Task: determine the strain along [001] under uniaxial stress for which the volume per atom of Ta2W2Mo (Fmm2) equals 16.70 Å³ to within 0.01 Å³, using MACE-MPA-0 calculations in MACE. Calculations can only be run at the following settings: -2.4, -1.6, -0.8 and 0 %.

The first run, at 0 %, gives 16.82 Å³. At present the value is too high. It is known that stretching a crystal usually gives it more volume, so the search moves to −1.6 %. This gives 16.74 Å³. A linear estimate from the last two runs puts the target near −2.40 %. We take the closest setting, −2.4 %, and obtain 16.70 Å³. This falls within the tolerance, which ends the search.

All the runs mentioned so far are given in the table below, in the order of calculation.

\begin{tabular}{lr}
\hline
strain (\%) & volume per atom (Å³) \\
\hline
0 & 16.82 \\
-1.6 & 16.74 \\
-2.4 & 16.70 \\
\hline
\end{tabular}